### Matching a required shear modulus across crystals that contain thallium

Among 15 crystals that contain thallium, the crystal with a shear modulus of 42.9 GPa, within 0.5 GPa, was searched for by calculating candidates individually with PET-OMAD-S in UPET 0.3.1.

Prior calculations have established the volume per atom of all the candidates, and we summarise them as follows.

<table>
<tr><th>candidate</th><th>structure</th><th>volume per atom (Å³)</th></tr>
<tr><td>Ga2Tl2Te3Se</td><td>Cmmm</td><td>28.51</td></tr>
<tr><td>LuTlS2</td><td>R-3m</td><td>23.80</td></tr>
<tr><td>TlCuSe2</td><td>I-42d</td><td>25.09</td></tr>
<tr><td>Tl2CdTe4</td><td>I-4</td><td>35.01</td></tr>
<tr><td>Tl2BiSbS4</td><td>C2/m</td><td>25.39</td></tr>
<tr><td>AlTlPt4P3I3</td><td>P3m1</td><td>21.22</td></tr>
<tr><td>TlBiS2</td><td>R-3m</td><td>26.05</td></tr>
<tr><td>TlNi2S2</td><td>I4/mmm</td><td>17.29</td></tr>
<tr><td>InTlN2</td><td>Cm</td><td>16.44</td></tr>
<tr><td>AlInTl2Se4</td><td>I-42m</td><td>26.26</td></tr>
<tr><td>MgTl2C2</td><td>P-3m1</td><td>16.53</td></tr>
<tr><td>Ga2Tl2Te3Se</td><td>Cmcm</td><td>28.52</td></tr>
<tr><td>Li2MgTl</td><td>Heusler</td><td>18.55</td></tr>
<tr><td>Tl3SbSe3</td><td>R3m</td><td>28.84</td></tr>
<tr><td>Tl2Pt4P3I3</td><td>P3m1</td><td>22.80</td></tr>
</table>

For crystals that contain thallium, previous calculations indicate that those with a larger volume per atom mostly have a lower shear modulus, and the next candidate was chosen on this basis.

For the first candidate, MgTl2C2, the calculation gave 17.0 GPa.

The result lies below the target. The next candidate, InTlN2, has a smaller volume per atom (16.44 Å³) and gave 42.8 GPa.

This crystal thus satisfies the target of 42.9 GPa and concludes the search.